For Ni3SeO6 (R3), the volume per atom should reach 9.99 Å³, within 0.01 Å³. The biaxial strain in the (10-10) plane needed is found with PET-OMat-S in UPET 0.3.1. The choice is limited to -0.5, 0, +0.5 and +1 %, since runs are possible only there.

Starting at +0.5 %, the value is 10.12 Å³. The value so far is too high. Since stretching a crystal usually gives it more volume, the next setting is -0.5 %, which gives 9.99 Å³. The target is reached at -0.5 %, where the value is 9.99 Å³.